The biaxial strain in the (001) plane giving Ta5Si3 (I4/mcm) a density of 12.99 g/cm³ (within 0.03 g/cm³) is sought. Each run uses PBEsol in VASP. Runs are available only at -1.6, -0.8, 0, +0.8 and +1.6 %.

Start at 0 %. Result: 13.13 g/cm³.

The result is too high, and stretching a crystal usually lowers its density. That points to +1.6 %, which was run next and gives 12.87 g/cm³.

A line through the last two results gives about +0.86 %. Nearest setting is +0.8 %, result 13.00 g/cm³.

This is within the tolerance around the target of 12.99 g/cm³, so the search ends here after three runs.